The aim here is a mean nearest-neighbour distance of 2.6195 Å for Ta10SiGe5 (Fmm2), to within 0.0008 Å, by adjusting the biaxial strain in the (001) plane. Each trial is a calculation with MACE-MPA-0 in MACE. The calculations can only be carried out at a fixed set of settings, namely -1.2, 0, +1.2 and +2.4 %.

A first calculation at +1.2 % yields 2.6213 Å. It is known that stretching a crystal usually moves its atoms apart. Because the result obtained so far is too high, the next run uses −1.2 %, and it yields 2.6060 Å. The target lies between the results at −1.2 % and +1.2 %, so the next run is at 0 %, between the two. It gives 2.6190 Å. The target of 2.6195 Å has now been reached closely enough, and the search finishes after three runs. The runs also allow an interpolated estimate: exactly 2.6195 Å at about +0.26 %.